### The density of states near the Fermi level across crystals that contain tin: a search for a set value

The task is to find which of 15 crystals that contain tin has a density of states near the Fermi level of 0.484 states/eV per atom, within 0.010 states/eV per atom. The density of states near the Fermi level is calculated for one candidate at a time with PBE+D3(BJ) in GPAW. Values of volume per atom for the candidates, as obtained in earlier calculations, are collected below.

```
candidate          volume per atom (Å³)
GeSnTe2S2 (Pm)                     25.0
W2SnS6 (P3m1)                      18.8
WSnSe2S2 (P3m1)                    20.7
VSn2Te3Se3 (P3m1)                  25.6
NbSnTe2Se2 (P2/m)                  26.3
VSn2Se3S3 (P3m1)                   21.9
HfSnSe4 (P2/m)                     25.1
InAuSn (I4mm)                      22.4
TiSn2Te6 (P-3m1)                   28.6
HfVSnTe6 (P3m1)                    27.8
Pt2SnTe6 (P-3m1)                   25.8
SnTeSe (P6_3mc)                    27.2
SiSnTe (P4/nmm)                    23.8
TaSnS4 (P-6m2)                     20.3
TaSn2Se6 (P-3m1)                   24.0
```

The selection relies on a trend seen in earlier results for crystals that contain tin: a larger volume per atom mostly accompanies a higher density of states near the Fermi level.

The search begins with TiSn2Te6, which gives 0.567 states/eV per atom. This is above the target, so a crystal with a smaller volume per atom is taken next: SnTeSe, with a volume per atom of 27.2 Å³. It gives 0.576 states/eV per atom. Contrary to expectation from the volume per atom, the result for SnTeSe is further from the target. The search proceeds with the remaining candidates. With the value too high, the next choice is VSn2Te3Se3, whose volume per atom of 25.6 Å³ is smaller. The calculation gives 0.625 states/eV per atom. The result for VSn2Te3Se3 moved away from the target, contrary to the rule of thumb, so the volume per atom alone does not determine the outcome. The search continues. As the result lies above the target, InAuSn is chosen next for its smaller volume per atom of 22.4 Å³. It yields 0.481 states/eV per atom. This meets the target within the tolerance, and the crystal sought is thus identified.